**Finding the biaxial strain in the (010) plane that gives Ba2HfTiO6 (Pmm2) a chosen strain normal to the plane**

At what biaxial strain in the (010) plane does the strain normal to the plane of Ba2HfTiO6 (Pmm2) come to -0.886 %, within 0.200 %? I answered this with MACE-MPA-0 calculations in MACE. In practice, runs were possible at the following settings and no others: -3, -1.5, +1.5 and +3 %.

The first run, at -1.5 %, gives 1.017 %.

It is known that a crystal that is stretched in a plane usually gets thinner across it. As the result up to this point was too high, this pointed towards +1.5 %, which gave -0.957 %.

This is close enough to -0.886 % to meet the tolerance, and so the search ended.